Our aim is to tune the biaxial strain in the (0001) plane until the volume per atom of Cd2HgSeS2 (P3m1) equals 27.744 Å³ within 0.050 Å³, with every step computed using PBE in VASP. A run is possible at each of -0.8, 0, +0.8 and +1.6 %, and these are the only settings we can use.

The first run, at 0 %, gives 27.632 Å³. The result up to this point is too low. It is known that stretching a crystal usually gives it more volume, so the setting has to be shifted accordingly, and with +1.6 % the calculation gives 28.143 Å³.

The target lies between the results at 0 % and +1.6 %, so the next run is at +0.8 %, between the two. It gives 27.888 Å³. The search ends without a suitable setting. The results for the neighbouring settings 0 % and +0.8 % lie on either side of the target of 27.744 Å³, but neither falls within the tolerance. The closer of the two is 0 %, with 27.632 Å³, and a straight line between the two results would reach the target at about +0.35 %.